For SrAlSiH (P3m1), a maximum zone-centre vibration frequency of 1201 cm⁻¹ is targeted, with a tolerance of 3 cm⁻¹. The share of Sr replaced by Ba is varied, and each setting is calculated with PET-OMAD-S in UPET. The calculations are available only at the following settings: 0, 33.3, 66.7 and 100 %.

The search begins at 100 %, which gives 1211 cm⁻¹. The first run was made at an extreme setting. Its result was too high. This left only the settings on one side as candidates. The next choice was 66.7 %, which gave 1195 cm⁻¹. The search ends without a setting that meets the target. The results for the neighbouring settings 66.7 % and 100 % enclose the target of 1201 cm⁻¹. Both lie outside the tolerance. The better of the two is 66.7 %, which gives 1195 cm⁻¹. Interpolating linearly between them gives about 79 % for the target.